Finding a suitable net spin moment per atom among crystals of space group P-6m2 that contain sulfur

The task was to find which of 10 crystals of space group P-6m2 that contain sulfur had a net spin moment per atom of 0.31 μB, within 0.01 μB. The net spin moment per atom was calculated with r2SCAN+rVV10 in VASP for one candidate at a time. For the geometry, structures that had previously been relaxed with PBE+D3(BJ) were used. The table below lists the density of states near the Fermi level of each candidate, taken from earlier calculations.

| candidate | DOS within 0.2 eV of the Fermi level (states/eV per atom) |
|---|---|
| VMoS4 | 0.13 |
| VSeS | 0.24 |
| NbVS4 | 0.53 |
| VCrS4 | 0.14 |
| VMoTe2S2 | 0.45 |
| VMoSe2S2 | 0.27 |
| ZrReS4 | 0.54 |
| TiMoTe2S2 | 0.62 |
| NbReS4 | 0.55 |
| VWS4 | 0.14 |

Since earlier results for crystals of space group P-6m2 that contain sulfur mostly paired a higher density of states near the Fermi level with a smaller net spin moment per atom, this was used to decide which candidate to try.

The first candidate was VMoTe2S2, with a calculated net spin moment per atom of 0.20 μB. The value was too low. The next candidate therefore had a lower density of states near the Fermi level: VSeS, with 0.24 states/eV per atom, which gave 0.31 μB. This crystal was therefore the one sought, found after two runs.